## Finding the biaxial strain in the (001) plane that gives MnSbSe2I (C2/m) the wanted volume per atom

At which biaxial strain in the (001) plane does the volume per atom of MnSbSe2I (C2/m) reach 29.1 Å³, within 0.1 Å³? We answer this with calculations using PBE in VASP 6.6.1. One practical point before we go on: calculations can be done only at 0, +1.5, +3 and +4.5 %.

For a start, we try 0 %, which gives 28.0 Å³. Our result is too low, so we need to move the setting. We know that stretching a crystal usually gives it more volume. That points us to +3 %, which gives 29.1 Å³. We have hit the target of 29.1 Å³ closely enough, so no more runs are needed. In total the search took two runs.